The aim is to find, among 10 films with (100) faces, one with an ionisation energy of 3.839 eV to within 0.100 eV. Each candidate was calculated in turn with RPBE in VASP. Relaxation of the structures had been done with PBE ahead of these runs.

From earlier calculations, the candidates have the following band gaps:

| candidate | crystal structure | film | band gap (eV) |
|---|---|---|---|
| Si5Ge(100) | I-4m2 | 7.8 Å, H-capped | 1.3 |
| HfO2(100) | P4_2/nmc | 3.6 Å | 3.9 |
| Al2O3(100) | C2/m | 11.6 Å | 4.3 |
| GaIn4As5(100) | Imm2 | 8.6 Å | 0.9 |
| AlIn2SbAs2(100) | Imm2 | 8.7 Å | 1.0 |
| SiGeO4(100) | Cmmm | 15.3 Å | 2.6 |
| Si3GeSn2(100) | Imm2 | 4.2 Å, H-capped | 1.4 |
| Si2GeC(100) | Pmn2_1 | 8.6 Å | 0.4 |
| K2PdAs2(100) | Cmcm | 13.2 Å | 0.2 |
| BaZnPF(100) | P4/nmm | 4.2 Å | 1.3 |

For films with (100) faces, earlier results show that a larger band gap mostly goes with a higher ionisation energy. The choice of candidate follows this.

1. We began with Si3GeSn2(100), which gives 4.783 eV.
2. The value is too high, so the next candidate, Si2GeC(100), has a smaller band gap (0.4 eV). It yields 4.667 eV.
3. Too high. A smaller band gap should help, so K2PdAs2(100) (0.2 eV) comes next, giving 2.461 eV.

The closest result was 4.667 eV, obtained for Si2GeC(100). That is not close enough, as the results and the guiding rule indicate a band gap between 0.2 eV and 0.4 eV, and no candidate left untried lies in that range. The search therefore closes without a result.